### Adjusting share of Cu replaced by Ag to set the lattice parameter c of LiCuS (P4_2/mmc)

Calculations with r2SCAN in the unnamed plane-wave code were used to find the share of Cu replaced by Ag at which the lattice parameter c of LiCuS (P4_2/mmc) came to 5.923 Å, to within 0.020 Å. Runs were available for 0, 25, 50, 75 and 100 %, and only for these.

The run at 0 % came first and yielded 5.428 Å. With the first run at the end of the range and its value too low, only one direction was left to search. The run at 50 % followed and returned 5.723 Å. The straight line through the last two points crossed the target at about 84 %. At 75 %, the nearest setting, the result was 5.922 Å. With this the target of 5.923 Å was met within the tolerance, and the search stopped.